## Searching crystals that contain nitrogen for a desired band gap

Using PBEsol+D3(BJ) in Quantum ESPRESSO, we went through 13 crystals that contain nitrogen one candidate at a time, looking for one with a band gap of 4.26 eV, within 0.20 eV. We start from the mean atomic mass, known in advance for all candidates:

```
candidate    structure  mean atomic mass (u)
SiC2N4           Pn-3m                  15.4
InN        zinc blende                  64.4
Al2BP2N           P3m1                  23.5
Al2InP2N          P3m1                  40.8
CsLiSnN2         P-4m2                  57.3
AlN           wurtzite                  20.5
GaN          rock salt                  41.9
B2PN                Cm                  16.7
Al4CN2O          I-42m                  20.5
AlPN2            P-6m2                  21.5
P3N5              Imm2                  20.4
AlBN2            P-6m2                  16.5
BN            wurtzite                  12.4
```

In earlier results for crystals that contain nitrogen, candidates with a higher mean atomic mass mostly had a smaller band gap, so we let the mean atomic mass steer the search. For BN, the first candidate, we obtain 4.93 eV. Being above the target, this calls for a candidate with a higher mean atomic mass. B2PN, at 16.7 u, gives 0.00 eV. The last two results, joined by a straight line, suggest a mean atomic mass of about 13.0 u. Among the remaining crystals, SiC2N4 with 15.4 u is closest. Its result is 4.22 eV. This is within the tolerance of the target value, so this crystal is the one we were looking for, found after three runs.